**Screening of films that contain potassium by ionisation energy**

Task: among 13 films that contain potassium, find one with an ionisation energy of 5.4 eV ± 0.2 eV. Candidates are calculated one by one with PBEsol in Quantum ESPRESSO 7.5.

Values of band gap for the candidates are known from earlier calculations and are given in the following table.

```
candidate        crystal structure                     film  band gap (eV)
K2PtC2(11-20)                    –   10 Å, K at the surface            0.6
KSbF6(001)                   Fm-3m                   13.6 Å            5.3
KMg3Tl2Bi3(100)                  –   7 Å, Tl at the surface            0.2
KTlBr2(11-20)                P-3m1                    6.8 Å            2.9
KNaZn2P2(11-20)                  –   8 Å, Na at the surface            1.5
KNaCl2(001)                      –  12 Å, Na at the surface            4.6
KLaTi2O6(100)                I-42m                    8.2 Å            2.3
KMo3Te3(0001)               P6_3/m                    9.1 Å            0.2
KLaC2O6(100)                Pmn2_1                   10.2 Å            3.6
CsKZn2P2(11-20)                  –   8 Å, Cs at the surface            1.3
CsKS(110)             half-Heusler                   13.7 Å            1.8
K4TeSe(11-20)                 R-3m                    5.6 Å            1.9
K2PtCl6(110)                 Fm-3m                   13.7 Å            1.7
```

Among films that contain potassium, earlier results indicate that a larger band gap mostly goes with a higher ionisation energy. The choice of candidates was guided by this.

Starting with CsKS(110), an ionisation energy of 3.3 eV is obtained. Below target, hence a candidate with a larger band gap: KLaC2O6(100) (band gap 3.6 eV) gives 5.8 eV. From a straight line through the latest two points, a band gap of about 3.3 eV is expected. KTlBr2(11-20) (2.9 eV) is calculated next: 5.4 eV. This crystal is the one sought, and the search ends here.